Which biaxial strain in the (001) plane gives TiNbMoSi6 (P2) the wanted volume per atom

Aim: find the biaxial strain in the (001) plane at which TiNbMoSi6 (P2) has a volume per atom of 14.29 Å³, within 0.03 Å³. Calculations with PBEsol in VASP. Runs can be set up at 0, +0.75, +1.5 and +2.25 %. Intermediate settings are not possible.

The first calculation, at 0 %, yields 13.80 Å³. Value too low at this point. Because stretching a crystal usually gives it more volume, the correction points toward +0.75 %. Run at +0.75 %: 13.96 Å³.

A linear estimate gives about +2.30 %. Run at +2.25 %, nearest possible: 14.30 Å³. That meets the target 14.29 Å³ within tolerance. Search stopped after three runs.